Biaxial strain in the (0001) plane required for a target mean nearest-neighbour distance in Si3GeSnC3 (P3m1)

This search determines the biaxial strain in the (0001) plane that gives Si3GeSnC3 (P3m1) a mean nearest-neighbour distance of 2.012 Å within 0.001 Å. Each run is a rev-vdW-DF2 calculation in VASP 6.6.1. The available settings are limited to -1, 0, +1 and +2 %.

At 0 %, the first calculation gives 2.002 Å.
The last result is too low. Given that stretching a crystal usually moves its atoms apart, the search moves to +2 %. This setting yields 2.012 Å.
The result lies close enough to the target of 2.012 Å, so no further run is needed.